Among 14 crystals that contain zirconium, we look for a volume per atom of 11.82 Å³ with a tolerance of 0.50 Å³. The volume per atom of each candidate is calculated with MACE-MPA-0+D3(BJ) in MACE 0.3.16, one at a time.

Below, the candidates are listed together with their mean atomic mass, which is known beforehand.

```
candidate    structure  mean atomic mass (u)
ZrSnSe4          P-3m1                    88
ZrHf3S8           P2/m                    74
ZrTiPb2O6         I4mm                    65
LaZrNO2           Imma                    55
ZrSn3Se8         P-3m1                    90
CeZrS2O2           R3m                    55
ZrHfSe4          I-4m2                    98
ZrTiP2Cl2           Pm                    45
ZrTiO4          Pmn2_1                    34
ZrHf2Se6         P-31m                   102
Zr2HfTiS6O2         C2                    53
Mg2ZrSiO6         Pmm2                    26
Ca2ZrTiO6         Amm2                    32
ZrO2            P2_1/c                    41
```

The choice is guided by earlier results for crystals that contain zirconium. In these, the crystals with a higher mean atomic mass mostly also have a larger volume per atom. The first candidate is ZrHf2Se6. Its volume per atom comes out as 24.11 Å³. To lower the result, we choose a lower mean atomic mass. The candidate ZrO2 (41 u) gives 12.08 Å³. This matches the target of 11.82 Å³ within the tolerance, so this crystal is the one we are looking for.